**Finding the biaxial strain in its plane that gives HfSeS (single layer) the wanted band gap**

In this exercise, the biaxial strain in its plane is varied until the band gap of HfSeS (single layer) lies within 0.02 eV of 0.51 eV. The band gap is calculated with LDA in Quantum ESPRESSO. Runs can only be set up at the following settings: 0, +0.8, +1.6 and +2.4 %.

The search begins at 0 %, which gives 0.39 eV. Since the starting setting was an extreme one and its result came out too low, the search can only move in one direction. Trying +0.8 % gives 0.51 eV. That is close enough to 0.51 eV to lie within the tolerance, so the search stops after two runs.